One candidate at a time, the volume per atom of 10 crystals of space group P2_1/c is calculated with PET-OMat-S in UPET until one lies within 0.40 Å³ of 26.01 Å³. The table below lists the mean atomic mass, already known, for each candidate.

```
candidate  mean atomic mass (u)
VTeO4                      40.4
ZnGeN2                     41.5
Ag2Se                      98.2
NiSeS                      56.6
NbMoO4                     42.1
MnSe2O6                    34.3
FeSbTe                    101.7
ScOF                       26.7
IrBi2                     203.4
Na2CuF4                    26.5
```

Earlier results for crystals of space group P2_1/c show that those with a higher mean atomic mass mostly have a larger volume per atom, and this guides the choice.

The search opens with Ag2Se, which gives 21.82 Å³. With the result too low, FeSbTe is chosen for its higher mean atomic mass of 101.7 u. It yields 20.51 Å³. With FeSbTe, the result moves away from the target, so the mean atomic mass cannot be all that matters. The search proceeds. Since the result is below the target, the next candidate has a higher mean atomic mass. The choice is IrBi2 (203.4 u), which gives 25.76 Å³. After three runs, IrBi2 reaches 25.76 Å³ and so meets the target of 26.01 Å³.